The aim here is to find the pressure at which the minimum direct gap of CsSrBr3 (P1) equals 4.715 eV to within 0.020 eV. The calculations use PBE+D3(BJ) as implemented in Quantum ESPRESSO 7.5. Structural relaxation preceded these calculations and was performed with PBE. Calculations are available only at 0, 1, 2 and 4 GPa.

Beginning at 0 GPa, the calculation returns 4.397 eV. A value that is too low at the extreme setting of the range leaves only one direction open. The search continued with 2 GPa and obtained 4.592 eV.

From a linear estimate through the last two points, the target lies at about 3.3 GPa. The next run therefore uses 4 GPa and gives 4.720 eV. This meets the target 4.715 eV within the tolerance, and no further run is needed.

The following table summarises every run discussed above, listed in the order of execution.

\begin{tabular}{lr}
\hline
pressure (GPa) & minimum direct gap (eV) \\
\hline
0 & 4.397 \\
2 & 4.592 \\
4 & 4.720 \\
\hline
\end{tabular}